# Setting the minimum direct gap of AlBN2 (R3m) through the strain along [0001] under uniaxial stress

Which strain along [0001] under uniaxial stress gives AlBN2 (R3m) a minimum direct gap of 3.763 eV, within 0.004 eV? Runs with PBEsol in CP2K 2026.2 settle the question. Calculations are available only at the following settings: -1, -0.5, 0, +0.5 and +1 %.

A first run is made at 0 %. It gives 3.810 eV. Since the value is too high and its trend unknown, a second run is made at -1 %. It yields 3.851 eV. The last two runs, joined by a straight line, meet the target at about +1.15 %. The run at +1 %, the nearest available, gives 3.762 eV. The result meets the target of 3.763 eV within the tolerance, so no further run is needed. The search took three runs.